### Tuning the band gap of LiGa2AgS4 (I-42m) through the biaxial strain in the (001) plane

For LiGa2AgS4 (I-42m), the biaxial strain in the (001) plane is varied until the band gap reaches 1.30 eV within 0.01 eV, with each run calculated by PBEsol in VASP. At settings other than -1.2, 0, +1.2 and +2.4 %, no runs could be done.

We start at 0 %, which gives 1.46 eV.
Too high so far, and with only one run the direction is not known. A second run at -1.2 % gives 1.52 eV.
The last two runs give a linear estimate of about +3.2 %. The nearest setting to this is +2.4 %, where the result is 1.29 eV.
The difference from the target is within the tolerance, and the search was complete after three runs.